Which of 13 crystals of space group Pa-3 has a mean nearest-neighbour distance of 2.1071 Å, within 0.0200 Å? The search answers this by calculating one candidate at a time with PET-OMAD-S in UPET 0.3.1. Each candidate appears below with its known mean atomic mass.

```
candidate	mean atomic mass (u)
HgSe2	119.5
WP2	81.9
OsS2	84.8
ZrS2	51.8
AuSb2	146.8
PbO2	79.7
PdTe2	120.5
GaAs	72.3
CuS2	42.6
InAs	94.9
PdS2	56.8
HfO2	70.2
CdS2	58.8
```

The choice of candidates is guided by earlier results. For crystals of space group Pa-3, those with a higher mean atomic mass mostly have a larger mean nearest-neighbour distance.

The first candidate is HgSe2. Its mean nearest-neighbour distance comes out as 2.5123 Å. The value is above the target. The next candidate should have a lower mean atomic mass. HfO2 has 70.2 u, and it gives 2.0951 Å. The result matches the target of 2.1071 Å within the tolerance. The search ends with this crystal.